This search looks among 10 crystals of space group Pm for one whose shear modulus equals 28.0 GPa, within 2.0 GPa. Candidates are calculated one after the other with GFN1-xTB in tblite 0.8.0.

For each candidate, the volume per atom is already known from previous calculations and is listed below.

```
candidate   volume per atom (Å³)
Si2PbN4                   12.724
HfTi5C3N3                  9.806
Al4AsP2N                  19.192
In6AsP5                   26.846
Al3InAs2P2                22.534
Co3PdSi4                  13.207
Al2Ga4SbP5                22.774
AlGa5SbAs5                24.424
Al4Ga4SbP7                22.529
In8As3P5                  27.089
```

Among crystals of space group Pm, a larger volume per atom has mostly gone with a lower shear modulus in earlier results. This trend guides the choice of candidates.

The first crystal to be calculated is HfTi5C3N3, and the result is 119.0 GPa. Since the value is too high, a candidate with a larger volume per atom is chosen next. This is In8As3P5, whose volume per atom is 27.089 Å³, and its result is 21.2 GPa. From the last two points, a straight line predicts a volume per atom of roughly 25.887 Å³. The nearest remaining crystal is In6AsP5, with 26.846 Å³. It yields 20.5 GPa. The result for In6AsP5 moved away from the target, against the rule of thumb, so the volume per atom is not all that decides the outcome. The search continues. Because the value is too low, the search turns to AlGa5SbAs5, which has a smaller volume per atom (24.424 Å³). The calculation gives 26.7 GPa. The search is complete after four runs, because this crystal matches the target within the tolerance.